This search looks for the biaxial strain in the (0001) plane that brings the minimum direct gap of LaYScAlO6 (R3) to 4.31 eV, with a tolerance of 0.03 eV, using PBEsol calculations run in GPAW. The available settings for this search are -0.8, 0, +0.8 and +1.6 %, so the answer has to be taken from these alone.

The first run, at 0 %, gives 4.54 eV.

The value is above the target. Since one run alone does not indicate the direction, we try +0.8 %, which gives 4.37 eV.

Going further in the same direction, to +1.6 %, gives 4.21 eV.

Since the settings +0.8 % and +1.6 % are neighbours and their results bracket the target of 4.31 eV without either falling within the tolerance, no available setting satisfies the requirement. The closest is +0.8 %, which gives 4.37 eV. A straight-line estimate puts the target at about +1.10 %.

The table below lists all runs described above, in the order in which they were made.

```
strain (%)  minimum direct gap (eV)
0                              4.54
0.8                            4.37
1.6                            4.21
```